# The biaxial strain in the (001) plane required for a given band gap of Mg3Hf2O7 (Cmc2_1)

The aim is to establish the biaxial strain in the (001) plane for which the band gap of Mg3Hf2O7 (Cmc2_1) lies within 0.040 eV of 3.792 eV. To this end, runs at several settings were made with PBEsol in VASP. Calculations can be performed only at the following settings: 0, +1.5, +3 and +4.5 %.

At +1.5 %, the starting point, the result is 4.206 eV. The value exceeds the target. One run alone does not indicate the direction of change, so a further run follows at +3 %, giving 3.814 eV. This value lies within the tolerance, so no further runs are needed.